**Screening crystals of three elements for a set band gap**

We have 13 crystals of three elements and want one with a band gap of 2.04 eV, give or take 0.30 eV. Each candidate gets its own PBEsol calculation in VASP 6.6.1. The following table collects the volume per atom of each candidate, as known from earlier calculations.

| candidate | structure | volume per atom (Å³) |
|---|---|---|
| Ga3InP4 | Cm | 21.4 |
| SrMg3O4 | P4/mmm | 11.8 |
| Ge2Sb2Te5 | R-3m | 29.5 |
| SiGeS4 | Cmmm | 18.3 |
| LiHF2 | C2/m | 8.4 |
| InSbSe4 | C2 | 27.2 |
| ZnCd2Te3 | Cmmm | 30.6 |
| MgTiCl6 | C2 | 25.1 |
| CdHg7Te8 | F-43m | 34.6 |
| MgSnSb2 | P-4m2 | 34.4 |
| Mg3PN | Pm-3m | 14.3 |
| GaInN2 | P3m1 | 13.4 |
| NaHF2 | C2/m | 12.0 |

Earlier results for crystals of three elements show that those with a larger volume per atom mostly have a smaller band gap. This trend guides the choice of candidates.

The first candidate is Mg3PN, and its band gap comes out at 1.69 eV. That is too low, so we pick a crystal with a smaller volume per atom: GaInN2, with 13.4 Å³. It gives 0.30 eV. Against expectation, GaInN2 takes the result further from the target. The volume per atom clearly does not settle everything, and the search goes on. To raise the value, we try SrMg3O4, with a volume per atom of 11.8 Å³, which is smaller. It returns 2.17 eV. This is the crystal the search is after, found after three runs.